Which of these 12 crystals that contain nitrogen reaches a minimum direct gap of 0.8 eV, within 0.1 eV? Candidates are calculated singly with AM05 in ABINIT 10.8.3. All crystal structures had first been relaxed with PBEsol.

Each candidate's mean atomic mass is available from the start:

| candidate | structure | mean atomic mass (u) |
|---|---|---|
| NaTaN2 | R-3m | 58 |
| ScGaInN3 | P3m1 | 45 |
| GaInN2 | R3m | 53 |
| SrTiN2 | P4/nmm | 41 |
| Sc4AlInN6 | Cm | 34 |
| InBN2 | P-4m2 | 38 |
| Al3InN4 | I4/mmm | 31 |
| AlIn3N4 | P3m1 | 53 |
| Y3AlN4 | P3m1 | 44 |
| Al3NO3 | R-3m | 20 |
| GaN | wurtzite | 42 |
| Ga3AlN4 | Pm | 37 |

Use the trend found earlier for crystals that contain nitrogen: a higher mean atomic mass mostly means a smaller minimum direct gap.

Candidate 1 is Sc4AlInN6, which gives 1.3 eV. Too high, so the next pick has a higher mean atomic mass: InBN2, 38 u, giving 0.9 eV. The search ends here: this crystal is the one sought, after two runs.